Setting the band gap of Na3LiNb4O12 (C2) by adjusting the biaxial strain in the (001) plane

Using r2SCAN in VASP 6.6.1, I searched for the biaxial strain in the (001) plane at which Na3LiNb4O12 (C2) has a band gap of 4.069 eV, within 0.010 eV. The available runs are at -1.5, -0.75, 0, +0.75 and +1.5 %, and computing at any other setting was not possible.

At 0 %, the first calculation comes out at 4.184 eV. That is too high, and one run doesn't show which way to go, so the second run is at −1.5 %. It gives 4.263 eV. Linearly, the last two runs point to about +2.18 %. I used +1.5 %, the nearest setting, and got 4.070 eV. With that, the target is met within tolerance and no further runs are needed.